Here we look for a share of P replaced by Sb that brings the Debye temperature of GaInP2 (R3m) to 243 K. The tolerance is 8 K. The runs use SevenNet-l3i5 in SevenNet. Keep the available settings in mind. They are 0, 50, 75 and 100 %, and nothing in between.

The first try is at 75 %, and it gives 199 K. This is below the target. One point alone shows no direction, so we add a run at 50 %. It gives 243 K. That falls within the tolerance. We are done after two runs.